For 11 crystals with the cubic perovskite structure, the task is to find one whose lattice parameter a equals 4.15 Å within 0.08 Å, by calculating the lattice parameter a of single candidates in GPAW with r2SCAN+D3(BJ).

The table below lists the candidates together with their mean atomic mass, which is available beforehand.

| candidate | mean atomic mass (u) |
|---|---|
| CsMgF3 | 42.84 |
| CsPbBr3 | 115.96 |
| LaAlO3 | 42.78 |
| CsCaBr3 | 82.54 |
| RbGeI3 | 107.76 |
| CsPbI3 | 144.16 |
| KMgF3 | 24.08 |
| KGeI3 | 98.49 |
| CsGeI3 | 117.25 |
| CsPbCl3 | 89.29 |
| RbMgF3 | 33.35 |

The choice of candidates is guided by earlier results for crystals with the cubic perovskite structure, in which a higher mean atomic mass mostly goes with a larger lattice parameter a.

Starting with KGeI3, a value of 5.87 Å was obtained.

To bring the value down, the search moved to a lower mean atomic mass: KMgF3, with 24.08 u, gave 3.96 Å.

A linear estimate from the last two points places the target near a mean atomic mass of 31.48 u. The closest remaining candidate is RbMgF3, at 33.35 u, which yielded 4.05 Å.

Joining the last two results by a straight line, the target corresponds to a mean atomic mass of approximately 43.65 u. The calculation for CsMgF3, the nearest remaining candidate at 42.84 u, gave 4.18 Å.

The target of 4.15 Å is thereby met within the tolerance, and this crystal is identified as the one sought.